Calculations with SevenNet-l3i5+D3(BJ) in SevenNet are used to identify which of 8 crystals of space group C2 reaches a Debye temperature of 529.2 K, within 4.0 K. The candidates are treated one at a time. Earlier calculations provide the volume per atom of each candidate, as listed below.

```json
[
  {"candidate": "Si2SnO6", "volume per atom (Å³)": 13.91},
  {"candidate": "Si2GePbO8", "volume per atom (Å³)": 14.88},
  {"candidate": "Li2Ga2SeS3", "volume per atom (Å³)": 20.17},
  {"candidate": "Ge2SnO6", "volume per atom (Å³)": 14.69},
  {"candidate": "In3As2P", "volume per atom (Å³)": 27.58},
  {"candidate": "Sc2TaNbGe4O16", "volume per atom (Å³)": 10.18},
  {"candidate": "Li2Ga2Se3S", "volume per atom (Å³)": 21.86},
  {"candidate": "ZnCu2SnSeS3", "volume per atom (Å³)": 20.34}
]
```

Among crystals of space group C2, previous calculations indicate that a larger volume per atom usually goes with a lower Debye temperature. This trend informs which candidate to examine next.

The search starts with In3As2P, which gives 240.6 K.

With the value below the target, Sc2TaNbGe4O16 is chosen for its smaller volume per atom of 10.18 Å³. Its result is 530.2 K.

The result identifies this crystal as the one sought, which concludes the search.